Setting the strain normal to the plane of ScGaIn2O6 (R3) through the biaxial strain in the (0001) plane

I search for the biaxial strain in the (0001) plane that gives ScGaIn2O6 (R3) a strain normal to the plane of 1.794 %, within 0.200 %. The runs use PBE in VASP 6.6.1. The available runs cover -2, -1, +1 and +2 %, with nothing in between.

My first run is at +2 %. It gives −1.769 %. So far the value comes out too low. I choose +1 % next because a crystal that is stretched in a plane usually gets thinner across it, and it gives −0.903 %. Drawing a straight line through the last two results, I expect the target near −2.1 %. I run the nearest available setting, −2 %, and get 1.898 %. The run at −2 % gives 1.898 %, close enough to 1.794 %. I need three runs to get there.